Finding the shear strain between [001] and [010] that gives Ga2In3As4P (Imm2) the wanted mean nearest-neighbour distance

The aim here is to find the shear strain between [001] and [010] at which Ga2In3As4P (Imm2) has a mean nearest-neighbour distance of 2.550 Å, within 0.001 Å. The calculations use PBE in VASP 6.6.1. The available runs cover 0, +2.25, +4.5 and +6.75 %, and nothing in between or beyond.

Starting at 0 %, we get 2.566 Å. An extreme setting was tried first. The value there is too high. Only one direction is left open. Setting +2.25 % is run next. It yields 2.558 Å. From the last two runs, a linear estimate gives roughly +4.5 %. The next run is at +4.5 %, the nearest available, and gives 2.550 Å. That counts as a match for the target, and the search ends here after three runs.